Matching a wanted Debye temperature within crystals that contain scandium

We want a crystal with a Debye temperature of 310 K, give or take 10 K, from a set of 15 crystals that contain scandium. Each candidate gets its own MACE-MPA-0 calculation in MACE 0.3.16.

The table below gives the mean atomic mass of each candidate, which is known beforehand.

```
candidate       structure  mean atomic mass (u)
Sc3Al3Ga5BN12        P31m                    31
ScS             rock salt                    39
ScGaIn4N6            C2/m                    55
Sc2AlN3             P-3m1                    26
LaYSc2O6            P-3m1                    41
ScAlBi2O6            C2/m                    59
Sc4ZnCdO8           F-43m                    35
YScAl2N4               P1                    30
La2YScO6               Pm                    51
Sc2InN3             P-3m1                    41
Sc3SnB              Pm-3m                    53
ScPt3          Cu3Au type                   158
Sc3InN              Pm-3m                    53
Lu2ScTaO7            Ama2                    63
Sc2B2S5O               C2                    29
```

We can use a trend seen before in crystals that contain scandium: a higher mean atomic mass mostly comes with a lower Debye temperature. It points to the next candidate.

Candidate one is LaYSc2O6, which gives 493 K.

That is too high, so next is a crystal with a higher mean atomic mass. This is Lu2ScTaO7, at 63 u, and it gives 461 K.

That is above the target. A crystal with a higher mean atomic mass should help, so ScPt3 (158 u) is next, giving 299 K.

The search stops here without a match. Going by the results so far and the rule behind the search, the crystal we want should have a mean atomic mass between 63 u and 158 u, but none of the untried candidates falls in that range. The closest result was for ScPt3, at 299 K.